Aim: find the share of N replaced by P at which the mean nearest-neighbour distance of YAl3N4 (Cm) reaches 2.071 Å, within 0.020 Å. Calculations with PBE in VASP answer this. Runs are possible only at 0, 25, 50, 75 and 100 %.

Start at 25 %. The run gives 1.988 Å. The result lies below the target. A second run at 75 % is needed to find the direction. It gives 2.184 Å. The last two runs define a straight line. It meets the target near 46 %. The closest setting is 50 %, which gives 2.077 Å. This is close enough. The search stops.